Matching a target Young's modulus within crystals of space group I-4m2 that contain selenium

The question is which of 12 crystals of space group I-4m2 that contain selenium reaches a Young's modulus of 59.9 GPa within 1.0 GPa. Each candidate gets its own PET-OMat-S calculation in UPET 0.3.1. From earlier calculations I already have the mean nearest-neighbour distance for every candidate, listed below.

| candidate | mean nearest-neighbour distance (Å) |
|---|---|
| Hg5Se3S2 | 2.653 |
| Mg2HgSe2S | 2.562 |
| Mg3Se2S | 2.538 |
| Be4CdSe3S2 | 2.234 |
| Zn4CdSe3S2 | 2.444 |
| Mg5Se3S2 | 2.527 |
| Mg4CdSe3S2 | 2.538 |
| MgZn2Se3 | 2.509 |
| MgHg4Se5 | 2.680 |
| MgZn2Se2S | 2.453 |
| Zn5TeSe2S2 | 2.454 |
| Mg5TeSe4 | 2.626 |

For crystals of space group I-4m2 that contain selenium, earlier results suggest that the Young's modulus is mostly lower when the mean nearest-neighbour distance is larger. I pick the next candidate with this in mind.

The first run, on Mg3Se2S, gives 44.3 GPa. Too low, so I move to a smaller mean nearest-neighbour distance and pick Zn4CdSe3S2 (2.444 Å). The result is 67.3 GPa. Going by a straight line through the last two results, the target lies near a mean nearest-neighbour distance of 2.474 Å. The closest remaining candidate is Zn5TeSe2S2, at 2.454 Å, which gives 71.5 GPa. The rule of thumb fails for Zn5TeSe2S2: the result moved away from the target. Clearly the mean nearest-neighbour distance is not all that matters. I keep searching. To bring the value down I go to a larger mean nearest-neighbour distance: Mg5Se3S2 at 2.527 Å gives 44.7 GPa. The last two results define a straight line that reaches the target at a mean nearest-neighbour distance of about 2.486 Å. Of the candidates not yet calculated, MgZn2Se3 (2.509 Å) is closest, and its result is 59.8 GPa. That matches the target of 59.9 GPa, so the search ends here after five runs.